At which biaxial strain in the (100) plane does the volume per atom of Mg3CdF8 (Cmmm) reach 12.5 Å³, within 0.1 Å³? You answer this with PBEsol calculations in VASP. Only the settings -1.5, 0, +1.5 and +3 % are available for runs.

You start at 0 % and obtain 12.0 Å³.

The current value is too low. From physics we know that stretching a crystal usually gives it more volume, so +3 % is the sensible next choice. It yields 12.5 Å³. The value is within the tolerance, and the search ends after two runs.